Which of 10 crystals that contain sulfur has a minimum direct gap of 0.7 eV, within 0.1 eV? The minimum direct gap is calculated for one candidate at a time, with r2SCAN in VASP. Earlier calculations give the formation energy of each candidate. The table below lists them.

| candidate | formation energy (eV/atom) |
|---|---|
| CdSnSeS (R3m) | -0.52 |
| Cd3SeS2 (P-3m1) | -0.68 |
| Cd4Se3S (P3m1) | -0.76 |
| BaAg2GeSe3S (Cm) | -0.87 |
| AlInCdTe2S2 (C2) | -0.74 |
| Cd3Hg3SeS5 (P3m1) | -0.49 |
| BeIn2P2S (P-6m2) | -0.16 |
| KAgGeS3 (P2_1) | -0.69 |
| Mg3Cd2Se2S3 (R3m) | -1.25 |
| Mg3ZnSe2S2 (P3m1) | -1.37 |

Earlier results for crystals that contain sulfur suggest a rule. A higher formation energy mostly comes with a smaller minimum direct gap. Candidates were chosen with this in mind.

1. Mg3ZnSe2S2 is calculated first. Its minimum direct gap comes out as 2.7 eV.
2. This is too high. A crystal with a higher formation energy is next. This is CdSnSeS, with a formation energy of -0.52 eV/atom. It gives 0.8 eV.

This crystal is therefore the one sought.